Here is how I found the pressure at which Pd3PtSi2Ge2 (Pm) has a volume per atom of 14.917 Å³, to within 0.030 Å³. All runs were done with PET-OMAD-S in UPET. Bear in mind that the calculations can be set up at 0, 2, 4 and 6 GPa and at no other settings.

My starting point was 6 GPa, and the result there was 14.739 Å³. Since the value was too low and pressure lowers the volume per atom, the sensible next step was 2 GPa. It gave 15.088 Å³.

A linear estimate from the last two runs gives roughly 4.0 GPa, and since 4 GPa is the nearest available setting, I ran that and obtained 14.907 Å³. Since this lies within the tolerance, the search was complete after three runs.